## Screening sheets that contain tellurium for a target ionisation energy

Using r2SCAN+D4 in VASP, we calculate the ionisation energy of one candidate after another from 9 sheets that contain tellurium until one comes within 0.050 eV of 5.127 eV. The geometries were not relaxed with the method used here but beforehand with r2SCAN+D3(BJ). Each candidate's band gap, known from earlier work of this kind, is given in the table that follows.

| candidate | form | band gap (eV) |
|---|---|---|
| BiSbTe2Se | 2 layers | 0.72 |
| In2Te5 | 2 layers | 1.19 |
| BiSbTe3 | 2 layers | 0.73 |
| BiSbTeSe2 | single layer | 1.14 |
| InTeI | single layer | 2.36 |
| TeSeO6 | single layer | 3.22 |
| Sb4Te3Se3 | single layer | 0.78 |
| BiSb5Te9 | 2 layers | 0.66 |
| Bi2TeSe2 | 2 layers | 1.10 |

Earlier results for sheets that contain tellurium show that those with a larger band gap mostly have a higher ionisation energy. This guides the choice of the next candidate. First, InTeI is calculated, giving 6.402 eV. Since the value exceeds the target, the next candidate should have a smaller band gap. This is In2Te5, at 1.19 eV, which yields 5.165 eV. This crystal is therefore the one we were looking for, and no further candidates need checking.